### Picking a candidate from crystals that contain carbon by density

Among 11 crystals that contain carbon, we want one whose density is 12.87 g/cm³, within 0.40 g/cm³. The density is calculated for each candidate in turn, with PBE in VASP. For reference, the known values of mean atomic mass are:

```
candidate	mean atomic mass (u)
Zr3TiC4 (Pmmm)	46.2
Sb2C3 (P-3m1)	55.9
TiW3C4 (P4/mmm)	80.9
W2C (cubic Laves)	126.6
Ca2C (P222)	30.7
CaC (P6_3/mmc)	26.0
La2AlCo2C (Immm)	72.4
MgC (P6_3/mmc)	18.2
SiCN (Pnma)	18.0
Si3B2C2 (P-6m2)	18.6
MgSc2C2 (Immm)	27.6
```

Earlier results for crystals that contain carbon show that a higher mean atomic mass mostly goes with a higher density. We use that to guide the choice. Our first run is on Si3B2C2, which gives 2.62 g/cm³. That is too low, so we move to a crystal with a higher mean atomic mass: TiW3C4, at 80.9 u. It gives 12.92 g/cm³. That matches the target of 12.87 g/cm³, and the search ends with this crystal.